Crystals that contain magnesium: finding a crystal by its effective electron mass

Task: pick out, from 9 crystals that contain magnesium, one with an effective electron mass of 0.26 mₑ (within 0.01 mₑ). The effective electron mass comes from RPBE runs in SIESTA, one crystal per run. Before these calculations, each crystal structure had been relaxed with PBEsol. From earlier calculations we have the band gap of all candidates. The table lists them.

| candidate | band gap (eV) |
|---|---|
| MgCd3Se3S (R3m) | 1.3 |
| Mg2HfTiO6 (I4mm) | 3.1 |
| MgZn3CdSe5 (R3m) | 1.4 |
| Mg4Cd4Te7Se (P3m1) | 1.5 |
| MgZnSiSnO6 (R3) | 3.0 |
| MgZn3CdS5 (R3m) | 2.1 |
| Mg2SiSnO6 (R3) | 3.6 |
| MgCdGeSnO6 (R3) | 1.7 |
| Mg3ZnSi2Sn2O12 (R3) | 3.3 |

Among crystals that contain magnesium, a larger band gap mostly goes with a larger effective electron mass. We use this to choose the next candidate. Start with Mg3ZnSi2Sn2O12. The calculated effective electron mass is 0.34 mₑ. The result is above the target. We move to MgZnSiSnO6, with a smaller band gap of 3.0 eV. Its result is 0.30 mₑ. That is too high. So we pick a crystal with a smaller band gap: MgZn3CdS5, whose band gap is 2.1 eV. It gives 0.20 mₑ. The search ends here without a match. The results so far and the rule behind the search suggest that the wanted crystal should have a band gap between 2.1 eV and 3.0 eV. None of the untried candidates falls in that range. The closest result was that of MgZnSiSnO6, at 0.30 mₑ.